Determination of the biaxial strain in the (001) plane giving a set minimum direct gap for MgGeTe3 (Pm)

We seek the biaxial strain in the (001) plane that brings the minimum direct gap of MgGeTe3 (Pm) to 0.380 eV, within 0.002 eV, using rev-vdW-DF2 calculations in Quantum ESPRESSO 7.5. The admissible settings are -1.2, 0, +1.2 and +2.4 %, and no others.

Starting at +1.2 %: 0.374 eV. Since the value is too low and one run cannot show the direction, the next run is at 0 %. It gives 0.323 eV. The last step went the wrong way, so +2.4 %, on the other side, is next. It gives 0.384 eV. The target 0.380 eV falls between the results for +1.2 % and +2.4 %, which are adjacent settings. Both miss the tolerance. Closest: +2.4 %, at 0.384 eV. A straight line between the two results crosses the target near +1.9 %.